This search determines the strain along [0001] under uniaxial stress that brings the density of V3W4N7 (P3m1) to 12.032 g/cm³, within 0.010 g/cm³. Calculations use PET-OMat-S and are performed in UPET. Runs are available only at the following settings: -1.6, -0.8, 0, +0.8 and +1.6 %.

Starting at 0 %, the result is 12.092 g/cm³. As stretching a crystal usually lowers its density, a value that is too high indicates on which side to continue. The next run uses +0.8 % and yields 12.039 g/cm³. This value lies within the tolerance around the target of 12.032 g/cm³, so the search stops here.